## Finding the pressure that gives Ga3AsP2 (P3m1) its target band gap

This memo tracks a search: for Ga3AsP2 (P3m1), what pressure brings the band gap to 1.76 eV within 0.01 eV? Each run uses G0W0@PBE in ABINIT. We did not relax the structures in this step. That had already been done with PBEsol. The settings available for runs are 2, 4, 6 and 8 GPa, and only those.

Our first run is at 4 GPa. It comes out at 1.78 eV. That is too high, and one run does not show which way to move, so the second run goes at 8 GPa. It gives 1.73 eV. A linear estimate from the last two points puts the target near 5.6 GPa, so we run the closest setting, 6 GPa, and get 1.76 eV. The search ends here, since this is within the tolerance. Total: three runs.